# Finding the biaxial strain in the (001) plane at which KN3 (I4/mcm) reaches a chosen density of states near the Fermi level

Suppose we need KN3 (I4/mcm) with a density of states near the Fermi level of 1.98 states/eV per atom, within 0.01 states/eV per atom. Which biaxial strain in the (001) plane achieves this? Calculations with PBEsol in CP2K will tell. Structural relaxation was not part of these runs: it had been done before with r2SCAN. Calculations are available only at the following settings: -1, 0, +1 and +2 %.

At 0 %, the first result is 2.02 states/eV per atom. This is too high. With one point we cannot tell which way to go, so a second run is made at +2 %. It gives 2.08 states/eV per atom. Drawing a straight line through the last two points gives an estimate of about -1.3 %. We run the nearest setting, -1 %, and get 1.98 states/eV per atom. With this result inside the tolerance, the search ends after three runs.